At which pressure does the volume per atom of Al3Ni2 (P-3m1) reach 13.455 Å³, within 0.040 Å³? Calculations with PET-MAD-S 1.6 in UPET answer this. Calculations are available only at 0, 2, 4 and 6 GPa.

Starting at 2 GPa gives 13.341 Å³. Because pressure lowers the volume per atom, a value that is too low calls for a move to 0 GPa. That setting gives 13.538 Å³. The search ends without a match. Settings 0 GPa and 2 GPa are neighbours whose results bracket 13.455 Å³, yet both fall outside the tolerance. Closest is 0 GPa, at 13.538 Å³, and a straight line between the two results meets the target near 0.8 GPa.